From a pool of 12 crystals that contain potassium, one candidate at a time is calculated with SevenNet-l3i5 in SevenNet, with the goal of finding a mean nearest-neighbour distance of 3.0796 Å to within 0.0400 Å. The table below lists the previously known mean atomic mass of each candidate.

| candidate | structure | mean atomic mass (u) |
|---|---|---|
| KFeBr4 | P4/mmm | 69 |
| K4Ag2SbAs | Amm2 | 71 |
| KBrF6 | R-3 | 29 |
| KScO2 | R-3m | 29 |
| KTaO3 | R-3 | 54 |
| KNaF2 | R-3m | 25 |
| CsKBr2 | P4/mmm | 83 |
| KAgF3 | P4/mmm | 41 |
| K2ReCl2F4 | P4/mmm | 46 |
| KLiNb2O6 | C2 | 33 |
| KYNb2O6 | I-42m | 41 |
| K3Ta2NbB2O12 | Amm2 | 39 |

In the case of crystals that contain potassium, earlier work shows that a higher mean atomic mass is largely associated with a larger mean nearest-neighbour distance, and the search is steered accordingly.

1. The search starts with KYNb2O6, yielding 2.1563 Å.
2. With the value too low, a higher mean atomic mass is sought, and K4Ag2SbAs (71 u) is selected. It returns 3.0583 Å.

Agreement with 3.0796 Å is achieved within the tolerance, identifying this crystal as the one sought.